The task is to find a shear strain between [100] and [010] for P4S5 (P2_1/m). At that shear strain between [100] and [010], the band gap should be 2.71 eV, within 0.01 eV. Calculations with LAK in VASP answer this. The geometries were not relaxed in this step. They had been relaxed with r2SCAN+D3(BJ) before. The settings at which a calculation may be performed are restricted to 0, +1.8, +3.6 and +5.4 %.

A first calculation at +1.8 % gives 2.75 eV. Too high so far. One point cannot show the trend. The next run is at +5.4 %, and it gives 2.68 eV. A straight line through the last two runs reaches the target at about +3.9 %. The nearest available setting is +3.6 %. It gives 2.72 eV. This is within the tolerance. The search ends here.